Which of 13 crystals of space group Imm2 has a mean nearest-neighbour distance of 1.85 Å, within 0.04 Å? We calculate the mean nearest-neighbour distance one candidate at a time with PBE+D3(BJ) in the unnamed plane-wave code. The known mean atomic mass of every candidate appears in the following table.

```
candidate,mean atomic mass (u)
Al2B2PN3,18.6
CsRbO2,62.6
AlB3N4,14.4
AlB3P2N2,18.7
InB3N4,25.4
Al4B4P5N3,21.8
TaWMo2S8,67.8
AlB3As4,44.9
Ga3Sb2P,80.6
Li3AgAuBr5,72.5
Al2B2P3N,22.8
GaB3P2N2,24.0
Li3AgAuH5,33.1
```

We choose candidates using a trend from earlier results for crystals of space group Imm2: where the mean atomic mass is higher, the mean nearest-neighbour distance is mostly larger. Our first calculation, for AlB3N4, yields 1.50 Å. Since the value is too low, we try Li3AgAuH5, which has a higher mean atomic mass (33.1 u). It gives 1.83 Å. This crystal meets the target of 1.85 Å, so the search ends after two runs.